The goal is a mean nearest-neighbour distance of 1.4564 Å for BN (P6_3/mmc), within 0.0009 Å. We look for the strain along [1-100] under uniaxial stress that gives it. The runs use rVV10 in Quantum ESPRESSO 7.5. Nothing between the listed points is computed. The available settings are -1.5, -0.75, 0, +0.75 and +1.5 %.

We start at 0 %. The result is 1.4544 Å.

Right now we are too low. From physics, stretching a crystal usually moves its atoms apart. So the next run should use +1.5 %. That run gives 1.4588 Å.

A linear estimate from the last two points puts the target near +0.68 %. We run at +0.75 %, the closest available setting. That gives 1.4566 Å.

That is close enough to the target. The search took three runs.